## Finding the pressure that gives ZnPt (P4/mmm) a target volume per atom

The question here is at which pressure the volume per atom of ZnPt (P4/mmm) reaches 13.59 Å³, within 0.03 Å³, and we answer it with PET-OMAD-S calculations in UPET 0.3.1. Only the settings 0, 2.5, 5 and 7.5 GPa are available for runs, so the search is limited to these.

Starting from 0 GPa, the result is 13.94 Å³. Our current value is too high. Physics points the way here: pressure lowers the volume per atom. Following that, we moved to 2.5 GPa and obtained 13.76 Å³.

From a straight line through the previous two points, the target should lie at roughly 4.9 GPa. Running at the nearest setting, 5 GPa, gives 13.59 Å³. This lies within the tolerance of the target, so the search ends here, after three runs.